This part of the work searches over biaxial strain in the (100) plane for PbTiO3 (P4mm) until its band gap matches 1.950 eV to within 0.004 eV, using PBE calculations in Quantum ESPRESSO. Runs are only possible at -1.2, 0, +1.2 and +2.4 %.

At +1.2 %, the starting point, the result is 2.005 eV. That is too high, and one run doesn't tell us which way to go, so we tried 0 % next. It gives 1.978 eV. Following a straight line through the last two runs, the target should be near -1.2 %. At -1.2 %, the nearest setting available, we get 1.951 eV. We are now within the tolerance of the target, so no further runs are needed. In total the search took three runs.